**Screening films that contain sodium for a given minimum direct gap**

We searched 10 films that contain sodium for a minimum direct gap of 4.01 eV within 0.10 eV, calculating one candidate at a time with LDA in VASP 6.6.1.

Below are the mean nearest-neighbour distances of the candidates, as found in earlier calculations.

| candidate | crystal structure | film | mean nearest-neighbour distance (Å) |
|---|---|---|---|
| NaLiNb2O6(0001) | – | 9 Å, Na at the surface | 1.9297 |
| Na2SO4(010) | Fddd | 9.5 Å | 1.7204 |
| Na2S(110) | antifluorite | 11.3 Å | 2.7187 |
| NaAlSi(100) | P4/nmm | 4.1 Å | 2.5665 |
| Na2Te(111) | antifluorite | 8.2 Å | 3.0461 |
| NaAg2SbS4(100) | I-42m | 15.2 Å | 2.4116 |
| NaSnP(11-20) | P6_3mc | 3.8 Å | 2.5662 |
| NaNbO3(11-20) | R3c | 5.4 Å | 1.9505 |
| Na4Br2O(001) | I4/mmm | 21.8 Å | 2.4141 |
| Na2O(111) | – | 13 Å, Na at the surface | 2.3314 |

Earlier results show that, for films that contain sodium, the minimum direct gap is mostly smaller when the mean nearest-neighbour distance is larger. This guides which candidate comes next.

We start with NaAg2SbS4(100), which gives 0.97 eV. Below the target, hence NaLiNb2O6(0001) next, whose mean nearest-neighbour distance of 1.9297 Å is smaller. Result: 4.02 eV. The target, 4.01 eV, is met within tolerance, so the search ends with this crystal after two runs.